For TaNbSi2 (Pmm2), the strain along [001] under uniaxial stress is sought at which the volume per atom equals 15.56 Å³, within 0.01 Å³. Calculations with PBEsol, carried out in SIESTA, provide the answer. The available settings are restricted to -3, -2, -1 and 0 %, and no intermediate values can be computed.

The initial run is made at 0 %. It gives 15.67 Å³. The next run uses −1 % and gives 15.59 Å³. This setting was chosen because the value so far was too high, and stretching a crystal usually gives it more volume. Since the last result approached the target without reaching it, the setting is moved further on, to −2 %, yielding 15.52 Å³. The target of 15.56 Å³ lies between the results for the neighbouring settings −2 % and −1 %, but neither result is within the tolerance. The closer of the two is −1 %, with 15.59 Å³. A straight line between the two results reaches the target at about −1.4 %.